At which share of Ce replaced by La does the lattice parameter a of Ce (fcc) come to 4.9709 Å, within 0.0300 Å? Calculations with PBEsol in VASP answer this. No values are stored for settings other than 0, 12.5, 75 and 100 %.

The first run, at 12.5 %, gives 4.6174 Å. The value is below the target. With only one run, the direction is not yet known, so 0 % is tried next and gives 4.5669 Å. Since the result moved in the wrong direction, 75 %, on the other side, is tried next and gives 4.9823 Å. Since this lies within the tolerance of the target, no further runs are needed. Between the runs, an interpolation places exactly 4.9709 Å at about 73.0 %.

In the order in which they were made, the runs described above are as follows.

```
share replaced (%)   a (Å)
12.5                4.6174
0                   4.5669
75                  4.9823
```